Adjustment of biaxial strain in the (001) plane to a target density in SnO2 (rutile)

The target is a density of 6.97 g/cm³ for SnO2 (rutile), with a tolerance of 0.01 g/cm³. The biaxial strain in the (001) plane is varied between runs, each calculated with PBEsol in VASP. At settings other than -2.4, -1.6, -0.8 and 0 %, no runs could be done.

The first run, at 0 %, gives 6.83 g/cm³. The current result is too low, and stretching a crystal usually lowers its density. This fixes the side on which the next setting is chosen. At −1.6 % the calculation gives 6.97 g/cm³. This result is close enough to the target of 6.97 g/cm³, so the search stops here, after two runs in total.